**GaAgHg2Se4 (I-42m): solving for the share of Se replaced by S at a wanted volume per atom**

Target: volume per atom of GaAgHg2Se4 (I-42m) equal to 23.87 Å³ within 0.20 Å³, varying share of Se replaced by S. Method HSE06, code VASP 6.6.1. There are no runs outside 0, 25, 50, 75 and 100 %, so intermediate settings cannot be checked.

A first run at 25 % yields 26.38 Å³. Too high. With a single point the direction is unknown, so a second run at 75 %: 24.67 Å³.

Fitting a line through the last two results puts the target near 98 %. I ran the nearest setting, 100 %: 23.86 Å³. That is within the tolerance of the target, so the search stops here after three runs.